This entry records a search among 16 crystals that contain barium for one with a formation energy of -2.8299 eV/atom, within 0.1000 eV/atom. Candidates are calculated one after another with PBEsol, using VASP. The candidates and their mean nearest-neighbour distance, taken from earlier calculations, are shown below.

| candidate | structure | mean nearest-neighbour distance (Å) |
|---|---|---|
| Ba2Ag2BiP | P-6m2 | 2.9619 |
| BaAlPO3F2 | P-62c | 1.9207 |
| BaAl2RuO6 | P2_1/m | 1.8554 |
| BaAuAs | P-6m2 | 2.8815 |
| BaAu2AsP | I4mm | 2.6388 |
| BaGeO3 | Amm2 | 1.9644 |
| Ba2YSbO6 | Fm-3m | 2.2116 |
| Ba3PbF8 | Pm-3m | 2.5987 |
| Ba3Zr2SnO9 | P4/mmm | 2.2454 |
| BaSrNb2O6 | P4/mmm | 2.1826 |
| Ba2TaBiO6 | Amm2 | 2.1476 |
| Ba2PbO4 | I4/mmm | 2.2747 |
| BaBe3O4 | P-62c | 1.7306 |
| BaTi2O5 | C2 | 1.9510 |
| BaMoS4 | I4_1/a | 2.3511 |
| Ba3Sr3Ge2S2 | P-4m2 | 3.0214 |

Among crystals that contain barium, a larger mean nearest-neighbour distance has mostly gone with a higher formation energy in earlier results. The search uses this to pick the next candidate.

1. The first candidate is BaAl2RuO6, with a formation energy of -2.2095 eV/atom.
2. The value is above the target. The next candidate has a smaller mean nearest-neighbour distance: BaBe3O4, at 1.7306 Å, which gives -2.7931 eV/atom.

With this result the crystal sought has been found, and the search ends.